Screening crystals of space group Pm-3m for a given Debye temperature

This brief looks among 14 crystals of space group Pm-3m for one with a Debye temperature of 267.82 K, with a tolerance of 10.00 K. Runs use PET-OMAD-S in UPET 0.3.1, one candidate at a time.

Known values of the mean atomic mass for the candidates:

```json
[
  {"candidate": "Na4HCl3", "mean atomic mass (u)": 24.91},
  {"candidate": "Ni3PtSi8", "mean atomic mass (u)": 49.65},
  {"candidate": "Y4AsP3", "mean atomic mass (u)": 65.43},
  {"candidate": "Na8S3O", "mean atomic mass (u)": 24.67},
  {"candidate": "CaZn3O4", "mean atomic mass (u)": 37.53},
  {"candidate": "Mg8SiSn3", "mean atomic mass (u)": 48.22},
  {"candidate": "Sr4SeS3", "mean atomic mass (u)": 65.70},
  {"candidate": "NiIr3Si8", "mean atomic mass (u)": 71.67},
  {"candidate": "MgNi3B", "mean atomic mass (u)": 42.24},
  {"candidate": "SrCa3Se4", "mean atomic mass (u)": 65.47},
  {"candidate": "Sc3InC", "mean atomic mass (u)": 52.34},
  {"candidate": "Ca3PbSe4", "mean atomic mass (u)": 80.41},
  {"candidate": "BaSr3S4", "mean atomic mass (u)": 66.05},
  {"candidate": "Sb", "mean atomic mass (u)": 121.76}
]
```

Within crystals of space group Pm-3m, earlier results link a higher mean atomic mass to a lower Debye temperature in most cases. I let this steer the search.

1. Starting with MgNi3B, I obtain 468.54 K.
2. Too high. I pick Ca3PbSe4, with a higher mean atomic mass of 80.41 u, and get 266.44 K.

The result is close enough to 267.82 K. I take this crystal as the answer.